### A crystal with a target band gap among crystals that contain oxygen

I searched 12 crystals that contain oxygen for a band gap of 2.6 eV, with a tolerance of 0.2 eV, calculating one candidate at a time with PBE+D3(BJ) in the unnamed plane-wave code. The table below lists the volume per atom of every candidate, as known from earlier calculations.

| candidate | structure | volume per atom (Å³) |
|---|---|---|
| Ga2O3 | C2/m | 10.77 |
| SiO2 | P4_12_12 | 13.92 |
| Al2O3 | Pmm2 | 9.62 |
| SiO2 | rutile | 7.90 |
| SiO2 | C2/m | 9.56 |
| TiO2 | C2/m | 11.38 |
| Ga2O3 | R-3c | 9.89 |
| SnO | CsCl type | 14.94 |
| In2CdO4 | spinel | 14.16 |
| ZnO | wurtzite | 12.06 |
| MgO | rock salt | 9.32 |
| SrHfNbO6 | F-43m | 14.68 |

I chose the next candidate using a trend from earlier results: for crystals that contain oxygen, a larger volume per atom mostly means a smaller band gap.

The first run, on SrHfNbO6, gives 0.0 eV. The value is too low, so ZnO is tried next for its smaller volume per atom of 12.06 Å³. It gives 0.8 eV. To bring the value up, Ga2O3 (R-3c) is chosen for its smaller volume per atom (9.89 Å³). Result: 2.6 eV. That matches 2.6 eV, so this is the crystal I was after, found in three runs.